Question: at which biaxial strain in the (110) plane does the density of YO (zinc blende) reach 4.834 g/cm³, within 0.010 g/cm³? Calculations with PBEsol in VASP 6.6.1 answer it. Only the following settings are available: -2, -1, 0, +1 and +2 %.

At 0 %, the first run gives 4.897 g/cm³. Because stretching a crystal usually lowers its density and the current value is too high, the next setting to try is +2 %. This yields 4.783 g/cm³. From the last two runs, a straight line puts the target at about +1.1 %. At +1 % the value is 4.840 g/cm³. The result is close enough to the target 4.834 g/cm³. No further run is needed.